### Finding the pressure that gives Ba2ZrTiO6 (P4/mmm) a chosen change in volume per atom

At what pressure does the change in volume per atom of Ba2ZrTiO6 (P4/mmm) come to -3.29 %, within 0.10 %? To answer this, we carried out PBEsol calculations with GPAW. The setting can take only the values 1.5, 3, 4.5 and 6 GPa, and no other values were available for the calculations.

Starting at 1.5 GPa, we obtain -0.86 %.

Because the first run was made at an extreme setting and its value came out too high, the search can move in one direction only. With 3 GPa, the result is -1.69 %.

Fitting a straight line to the last two points gives an estimate of about 5.9 GPa. The next run is at the nearest available setting, 6 GPa, and gives -3.25 %.

That result lies within the tolerance, so the search stops after three runs.